Which of 9 crystals of four elements has a Debye temperature of 342 K, within 10 K? The Debye temperature is calculated for one candidate at a time with PET-OMat-S in UPET.

As a starting point, the table below gives the volume per atom of each candidate, taken from earlier calculations.

| candidate | volume per atom (Å³) |
|---|---|
| Al2Ga2InSb5 (Cm) | 31.32 |
| Ta8NbWC10 (P2/m) | 11.17 |
| Zn4Hg2SeS5 (P3m1) | 22.85 |
| ZrHfGe2O8 (P422) | 10.50 |
| MgSiAsP (I2_12_12_1) | 22.57 |
| TaWSi2C4 (P3m1) | 12.05 |
| HfTiV2O8 (Pm) | 17.70 |
| HfMo2CN2 (P3m1) | 10.83 |
| Si4GePbN8 (Pm) | 12.06 |

Among crystals of four elements, a larger volume per atom has mostly gone together with a lower Debye temperature in earlier results, and the choice of candidates is guided by this.

1. Starting with Zn4Hg2SeS5, we obtain a Debye temperature of 238 K.
2. Because this is too low, the search moves to Si4GePbN8, a crystal with a smaller volume per atom of 12.06 Å³. Its result is 561 K.
3. The last two results define a straight line that reaches the target at a volume per atom of about 19.38 Å³. The nearest candidate still available is HfTiV2O8, with 17.70 Å³, and its result is 339 K.

The search thus ends with this crystal, which meets the target within the tolerance.